Calculations with LDA, performed in GPAW 26.7.0, are used to locate the biaxial strain in the (001) plane at which GaInP2 (P-4m2) has a density of 4.56 g/cm³, within 0.01 g/cm³. Calculations are available only at the following settings: 0, +0.8, +1.6 and +2.4 %.

A first calculation at 0 % yields 4.60 g/cm³. It is well established that stretching a crystal usually lowers its density. As the current result was too high, the setting +1.6 % was the sensible next choice, and it returned 4.53 g/cm³. A straight line through the previous two results meets the target at approximately +0.91 %. Running at the nearest available setting, +0.8 %, gives 4.56 g/cm³. With this result inside the tolerance, the search is complete after three runs.